Finding a crystal with a set Debye temperature among crystals that contain gallium

Among 14 crystals that contain gallium, we look for one with a Debye temperature of 306.44 K within 20.00 K. r2SCAN calculations in the unnamed plane-wave code handle one candidate after the other. Each candidate already has a volume per atom from earlier calculations. The table collects these values.

| candidate | structure | volume per atom (Å³) |
|---|---|---|
| Ga6SbAs5 | P3m1 | 23.7 |
| CaMgGaAgSe4 | I-4 | 27.6 |
| GaIn2SbAs2 | P3m1 | 28.7 |
| Sc3Ga2InN6 | Cm | 10.9 |
| ScAl2GaO6 | R3 | 9.5 |
| HfZn3Ga3 | R-3m | 17.7 |
| Al5GaN6 | P31m | 10.6 |
| Ga2HgTe4 | I-42m | 32.4 |
| GaRh5P | P4/mmm | 13.9 |
| Ga2In2AsP3 | Cmm2 | 23.5 |
| Ga2CdO4 | I-4 | 14.3 |
| GaIn3Sb2As2 | Fmm2 | 30.2 |
| Sc2AlGaO6 | R3 | 10.2 |
| AlGaIn2P4 | Pm | 22.9 |

In earlier results, crystals that contain gallium whose volume per atom is larger mostly show a Debye temperature that is lower. The choice of candidates relies on this. For GaRh5P, the first candidate, the calculation yields 401.59 K. Since the value is too high, we move to a larger volume per atom and calculate HfZn3Ga3 (17.7 Å³), which yields 326.28 K. That matches the target of 306.44 K within the tolerance, and the search ends after two runs.